Finding the pressure at which SiC (wurtzite) attains a chosen density

At what pressure does SiC (wurtzite) reach a density of 3.34 g/cm³, within 0.01 g/cm³? I addressed this with a series of Vashishta calculations in LAMMPS 22 Jul 2025. Calculations can be carried out only at the following settings: 0, 5, 10, 15 and 20 GPa.

I began at 0 GPa and obtained 3.27 g/cm³.

Given that pressure raises the density, and that the value so far was too low, the appropriate next setting was 5 GPa. At this setting I found 3.34 g/cm³. The result agrees with the target within the tolerance, and the search was complete after two runs.